Calculations with SevenNet-0 in SevenNet, carried out for one candidate at a time, are used to find which of 12 crystals of space group I4/mmm has a maximum zone-centre phonon frequency without LO shift of 372.36 cm⁻¹ within 20.00 cm⁻¹.

Earlier calculations give the mean nearest-neighbour distance of each candidate, as listed in the following table.

```
candidate  mean nearest-neighbour distance (Å)
SrCaCo2O4                               2.1291
Co2IrSi6                                2.3485
MnNi4Ge3                                2.5278
Ba3SO2                                  2.7362
CoCu8                                   2.5340
TaAl3                                   2.7229
W4N3                                    2.1299
Sr2ZrO4                                 2.1882
Sr2SnO4                                 2.1683
Sc2CuS4                                 2.3248
In2Ni                                   2.7596
ZrCo2Si6                                2.3702
```

Earlier calculations on crystals of space group I4/mmm indicate that mean nearest-neighbour distance and maximum zone-centre phonon frequency without LO shift mostly move in opposite directions: a larger mean nearest-neighbour distance usually accompanies a lower maximum zone-centre phonon frequency without LO shift. The candidates are chosen accordingly. For the first candidate, Sc2CuS4, the calculation gives 461.23 cm⁻¹. A result above the target calls for a crystal with a larger mean nearest-neighbour distance. The next candidate, MnNi4Ge3 (2.5278 Å), gives 252.14 cm⁻¹. The last two results, taken on a straight line, point to a mean nearest-neighbour distance of about 2.4111 Å. The closest remaining crystal, ZrCo2Si6 with 2.3702 Å, gives 381.29 cm⁻¹. This crystal is therefore the one sought, and the search ends.